We sought the pressure at which the lattice parameter a of AgPN2 (I-42d) reaches 4.8346 Å to within 0.0050 Å, using r2SCAN calculations in the unnamed plane-wave code. Runs are available at 0, 4, 8, 12 and 16 GPa and at no other settings.

The first calculation, at 0 GPa, gave 4.8682 Å. It is known that pressure usually shortens the lattice parameters. With the current value too high, the search moved to 4 GPa, where the result was 4.8365 Å. The result is within the tolerance, and no further runs were needed. In total the search took two runs.